Among 12 crystals of two elements, I want one whose maximum zone-centre phonon frequency without LO shift is 998.7 cm⁻¹, within 30.0 cm⁻¹. I run HSE06 in VASP, one candidate after another.

I already have the mean atomic mass for each candidate. It is listed here:

| candidate | structure | mean atomic mass (u) |
|---|---|---|
| ZnTe | wurtzite | 96 |
| BP | zinc blende | 21 |
| CaS2 | Immm | 35 |
| GaN | wurtzite | 42 |
| BeO | P4_2/mnm | 13 |
| SiGe | P-3m1 | 50 |
| Cu2S | Pn-3m | 53 |
| Al2O3 | R-3c | 20 |
| SiO2 | I-42d | 20 |
| ZnO | wurtzite | 41 |
| ZnSe | zinc blende | 72 |
| PbS | rock salt | 120 |

Earlier results for crystals of two elements show that those with a higher mean atomic mass mostly have a lower maximum zone-centre phonon frequency without LO shift. I use this to choose candidates. CaS2 comes first. It gives 502.2 cm⁻¹. Below target. The next choice is BeO, with a lower mean atomic mass of 13 u, giving 1000.1 cm⁻¹. This is the crystal I was looking for.